For W2MoN3 (Amm2), the question is what biaxial strain in the (001) plane gives a density of 13.748 g/cm³, within 0.030 g/cm³. Runs at different settings were calculated in VASP 6.6.1 with PBEsol. Only a fixed set of settings is available for the runs, namely -1, 0, +1 and +2 %.

Starting at 0 %, the calculated value is 13.930 g/cm³. At this stage the value is too high. Since stretching a crystal usually lowers its density, the search moved to +2 %, and the calculation there gave 13.567 g/cm³. A linear estimate from the last two runs gives about +1.0 %. The next run is therefore made at +1 %, the nearest available setting, and gives 13.749 g/cm³. This result is close enough to the target of 13.748 g/cm³, and the search stops after three runs.